Runs with r2SCAN in VASP are used to find the biaxial strain in the (100) plane at which Co2NiRuSi8 (C2/m) has an in-plane stress of −3.5 GPa, to within 0.6 GPa. Calculations are available only at the following settings: -2, -1, +1 and +2 %.

At +2 %, the first run yields 6.2 GPa.

As the result to date is too high, and because more stretching needs more tensile stress, the search moves to −1 %. This gives −3.1 GPa.

The run at −1 % gives −3.1 GPa, which lies within the tolerance. The search ends here, after two runs.